At which strain along [0001] under uniaxial stress does YSc4N5 (R-3m) attain a mean nearest-neighbour distance of 2.2690 Å within 0.0005 Å? I address this question with PBEsol in VASP. The settings available to me were -1, -0.5, 0, +0.5 and +1 %, and I have no results in between.

I begin at 0 %, where I find 2.2667 Å. At this point my result was too low. It is known that stretching a crystal usually moves its atoms apart, so the next setting I chose was +1 %, and it yielded 2.2714 Å. The last two runs, joined by a straight line, put the target at roughly +0.49 %. At +0.5 %, the nearest available setting, I find 2.2690 Å. This matches the target of 2.2690 Å within the tolerance, so I stopped the search after three runs.

Below, the runs appear in the order of their execution.

```
strain (%)  mean nearest-neighbour distance (Å)
0                                        2.2667
1                                        2.2714
0.5                                      2.2690
```